The aim is to find which of 10 crystals of space group Cmc2_1 that contain nitrogen has a density of 3.38 g/cm³, to within 0.10 g/cm³. The density is calculated for one candidate at a time with PET-OMAD-S+D3(BJ) in UPET 0.3.1.

The mean atomic mass of each candidate is already known and is listed below.

| candidate | mean atomic mass (u) |
|---|---|
| In2BN3 | 47.08 |
| Al2GaN3 | 27.62 |
| AlIn2N3 | 49.77 |
| Al2InN3 | 35.13 |
| Zr3N2O3 | 43.71 |
| GaIn2N3 | 56.90 |
| Ga2InN3 | 49.38 |
| Al2BN3 | 17.80 |
| Si2N2O | 20.04 |
| ScIn2N3 | 52.77 |

For crystals of space group Cmc2_1 that contain nitrogen, previous results suggest that the density is mostly higher when the mean atomic mass is higher, and the candidates are chosen with this in mind.

In2BN3 is tried first and gives 7.02 g/cm³.

Since this lies above the target, the next candidate is Al2BN3, with a lower mean atomic mass of 17.80 u. It gives 3.44 g/cm³.

This is the crystal that matches 3.38 g/cm³, so the search finishes here.